The goal is the biaxial strain in the (10-10) plane that brings the density of MoN (NiAs type) to 8.89 g/cm³, within 0.01 g/cm³. We calculate with PBE in VASP. Runs exist only at the following settings: 0, +0.75, +1.5 and +2.25 %.

The first run, at +2.25 %, gives 8.80 g/cm³. The value so far is too low. Since stretching a crystal usually lowers its density, the search moves to +1.5 %, which gives 8.89 g/cm³. With this result inside the tolerance, the search is complete.